### On the share of Se replaced by S needed for a given mean nearest-neighbour distance in HfSe2 (single layer)

Which share of Se replaced by S gives HfSe2 (single layer) a mean nearest-neighbour distance of 2.5677 Å, within 0.0090 Å, is determined here by calculations with PBEsol in VASP. Runs could be performed at 0, 16.7, 66.7, 83.3 and 100 % and at no other settings.

A first calculation at 16.7 % gives 2.5946 Å. Too high as it stands, the result leaves the direction open, so the next run is placed at 83.3 %. It gives 2.5389 Å. On a straight line through the two latest results, the target falls at about 49 %, and the run at 66.7 %, the nearest available setting, gives 2.5516 Å. For the neighbouring settings 16.7 % and 66.7 %, the results fall on either side of 2.5677 Å and both lie outside the tolerance. 66.7 % is the closer, with 2.5516 Å. A straight line between the two results meets the target at about 48 %.